### Ti3SbO2 (P-3m1): setting the lattice parameter c with the pressure

Using HISS in the unnamed code, we look for the pressure that brings the lattice parameter c of Ti3SbO2 (P-3m1) to 9.2468 Å, with a tolerance of 0.0080 Å. The available settings are limited to 0, 3, 6, 9 and 12 GPa.

Starting at 0 GPa, the result is 9.3362 Å.

Our current value is too high, and pressure usually shortens the lattice parameters. The search therefore moves to 3 GPa, which gives 9.2856 Å.

The last two runs, joined by a straight line, put the target at roughly 5.3 GPa. At 6 GPa, the closest setting to that, the result is 9.2460 Å.

This is close enough to the target, and no further runs are needed.